One by one, 11 crystals of the CsCl type can be calculated with PBE+rVV10L in VASP 6.6.1. The question is which of them has a density of states near the Fermi level of 0.55 states/eV per atom, within 0.04 states/eV per atom. Earlier calculations give the mean nearest-neighbour distance of each candidate, as listed below.

| candidate | mean nearest-neighbour distance (Å) |
|---|---|
| LaHg | 3.3662 |
| WMo | 2.7416 |
| ScPt | 2.8510 |
| NbRu | 2.7460 |
| AlNi | 2.4990 |
| NbAg | 2.8523 |
| GaNi | 2.5170 |
| FeCo | 2.4523 |
| AuPt | 2.7806 |
| LaZn | 3.2359 |
| ScRu | 2.7715 |

A pattern from earlier results for crystals of the CsCl type helps here: those whose mean nearest-neighbour distance is larger mostly have a density of states near the Fermi level that is higher.

Calculated first, ScPt yields a density of states near the Fermi level of 0.61 states/eV per atom.

Since the result is too high, the search turns to ScRu, whose mean nearest-neighbour distance is smaller at 2.7715 Å. Its result is 0.94 states/eV per atom.

Here the rule of thumb fails: ScRu takes the result away from the target. Clearly the mean nearest-neighbour distance is not the whole story, and the search goes on. Since the result is too high, the search turns to AlNi, whose mean nearest-neighbour distance is smaller at 2.4990 Å. Its result is 0.42 states/eV per atom.

A linear estimate from the last two results points to a mean nearest-neighbour distance near 2.5671 Å. The closest remaining candidate is GaNi, with 2.5170 Å, and its result is 0.44 states/eV per atom.

The result is too low. Aiming higher, we pick a candidate with a larger mean nearest-neighbour distance, namely WMo with 2.7416 Å, and obtain 0.52 states/eV per atom.

This is the crystal the search was looking for, found after five runs.